**Search over pressure for a chosen lattice parameter b of In8Te6SeS (Cmm2)**

For In8Te6SeS (Cmm2), the pressure is sought at which the lattice parameter b comes to 11.823 Å (within 0.040 Å). Calculations with PBE in CP2K were used for this. Apart from 0, 1.5, 3 and 4.5 GPa, no settings are accessible to the runs.

At 0 GPa, a value of 12.124 Å is obtained.

The value so far is too high. Since pressure usually shortens the lattice parameters, the next run uses 1.5 GPa, which gives 11.814 Å.

The target of 11.823 Å is thus met within tolerance, and the search stops here.

Interpolating between the runs, a value of exactly 11.823 Å is estimated at about 1.46 GPa.